### A target ionisation energy among films with (11-20) faces

Among 13 films with (11-20) faces, which has an ionisation energy of 5.015 eV? We accept a deviation of 0.090 eV. The ionisation energy comes from PBE calculations in SIESTA 5.4.2, one candidate at a time. The geometries come from an earlier relaxation with PBEsol. Each candidate's band gap, taken from earlier calculations:

| candidate | crystal structure | film | band gap (eV) |
|---|---|---|---|
| AlInCdO4(11-20) | R3m | 8.3 Å | 1.27 |
| Cd2Pb3Te4Se(11-20) | R-3m | 4.4 Å | 1.19 |
| InAuSe2(11-20) | R3m | 6.5 Å | 0.36 |
| MnCdTe2(11-20) | P3m1 | 4.5 Å | 0.96 |
| LiNbO3(11-20) | R3c | 5.1 Å | 3.51 |
| YZnPO(11-20) | R-3m | 7.7 Å | 1.50 |
| Be3HgSe2S2(11-20) | R3m | 3.6 Å | 2.95 |
| GaIn4Sb2P3(11-20) | R3m | 4.3 Å | 1.63 |
| NaS(11-20) | P6_3/mmc | 11.1 Å | 1.25 |
| In2AsP(11-20) | P3m1 | 8.4 Å | 1.47 |
| GaInBi2(11-20) | P3m1 | 9.2 Å | 0.57 |
| CdSnO3(11-20) | R-3 | 8.2 Å | 1.23 |
| HfSiC2(11-20) | P3m1 | 8.2 Å | 0.48 |

In films with (11-20) faces, a larger band gap tends to come with a higher ionisation energy. Earlier results show this, and it steers the next pick. We start with AlInCdO4(11-20), which gives 5.747 eV. Since the value is too high, the next candidate has a smaller band gap. That is GaInBi2(11-20), with 0.57 eV. Its result is 4.126 eV. A straight line through the last two results puts the target at a band gap of about 0.95 eV. The closest remaining candidate is MnCdTe2(11-20), at 0.96 eV. It gives 4.955 eV. The target was 5.015 eV, and this crystal meets it. We stop after three runs.